Among 11 crystals of space group I4/mmm that contain fluorine, one with a formation energy of -1.604 eV/atom is wanted. Results within 0.070 eV/atom count as a match. The formation energy comes from PET-MAD-S 1.6 calculations in UPET 0.3.1, done for one candidate after another. For each candidate, the volume per atom is already known from earlier work. The table shows these values.

<table>
<tr><th>candidate</th><th>volume per atom (Å³)</th></tr>
<tr><td>Ag5Cl4F</td><td>21.5</td></tr>
<tr><td>K2MgF4</td><td>14.7</td></tr>
<tr><td>K2CdCl2F2</td><td>26.1</td></tr>
<tr><td>Cs2AgF4</td><td>20.7</td></tr>
<tr><td>Li2AgF3</td><td>11.7</td></tr>
<tr><td>Na2MgF4</td><td>12.4</td></tr>
<tr><td>Li4AgF5</td><td>10.6</td></tr>
<tr><td>Rb2MgF4</td><td>16.1</td></tr>
<tr><td>Mg2CdPbF8</td><td>12.5</td></tr>
<tr><td>ScAg3Cl4F2</td><td>28.1</td></tr>
<tr><td>Rb2AgPdF6</td><td>16.2</td></tr>
</table>

Earlier results for crystals of space group I4/mmm that contain fluorine show a trend. Those with a larger volume per atom mostly have a higher formation energy. We use this to guide the choice.

1. The first crystal to be calculated is Rb2AgPdF6. It gives -2.152 eV/atom.
2. The value lies below the target. A crystal with a larger volume per atom is therefore next. This is Cs2AgF4, at 20.7 Å³. The result is -2.318 eV/atom.
3. The rule of thumb did not work for Cs2AgF4. Its result moved away from the target. Clearly, the volume per atom is not the only factor. The search goes on. Since the value is too low, the search moves to a larger volume per atom. The next candidate is K2CdCl2F2, with 26.1 Å³. It gives -2.235 eV/atom.
4. This is too low. The next choice is ScAg3Cl4F2, which has a larger volume per atom of 28.1 Å³. Its result is -1.629 eV/atom.

This crystal meets the target. No further candidates need to be checked.